The aim is to find, among 10 crystals of two elements, a crystal whose effective hole mass is 4.1 mₑ within 0.1 mₑ. Each candidate is calculated in turn with PBEsol in VASP 6.6.1. Each candidate's band gap is known from earlier calculations and appears in the following table.

| candidate | structure | band gap (eV) |
|---|---|---|
| B2S3 | P3_121 | 2.0 |
| MnS | R-3m | 0.3 |
| CaS | P6_3/mmc | 2.6 |
| TlCl | Cmcm | 2.1 |
| GaN | zinc blende | 1.7 |
| ZrS2 | Pca2_1 | 0.8 |
| Si11Ge3 | Imm2 | 0.4 |
| SiSe2 | P3_221 | 1.4 |
| SiGe2 | Imm2 | 0.4 |
| SiO2 | Ama2 | 5.7 |

For crystals of two elements, earlier results show that the effective hole mass is mostly larger when the band gap is larger, so the next candidate is chosen with that in mind. The first candidate is TlCl, and its effective hole mass comes out as 0.4 mₑ. The result is too low. Next is SiO2, whose band gap is larger at 5.7 eV, and it gives 4.1 mₑ. It is therefore the crystal that was sought, and no further candidates need checking.